# Step by step: reaching a chosen lattice thermal conductivity at 300 K in LaYO3 (P3m1) by changing the pressure

At which pressure does the lattice thermal conductivity at 300 K of LaYO3 (P3m1) reach 7.31 W/(m K), within 0.30 W/(m K)? We answer this with calculations using PBEsol in VASP. Runs are available at 0, 1.5, 3 and 6 GPa and at no other settings.

We start at 6 GPa and get 7.96 W/(m K). The value from the first run, made at the end of the range, is too high. The remaining settings all lie on one side, so 1.5 GPa comes next. It yields 5.65 W/(m K). Now the target is bracketed by 1.5 GPa and 6 GPa. A run at 3 GPa, between the two, gives 6.39 W/(m K). No setting reaches the target within the tolerance. The target of 7.31 W/(m K) lies between the results for the neighbouring settings 3 GPa and 6 GPa, but neither result is close enough. The closest is 6 GPa, with 7.96 W/(m K). A straight line between the two results reaches the target at about 4.8 GPa.

The runs described so far are summarised below, in the order in which they were done.

| pressure (GPa) | lattice thermal conductivity at 300 K (W/(m K)) |
|---|---|
| 6 | 7.96 |
| 1.5 | 5.65 |
| 3 | 6.39 |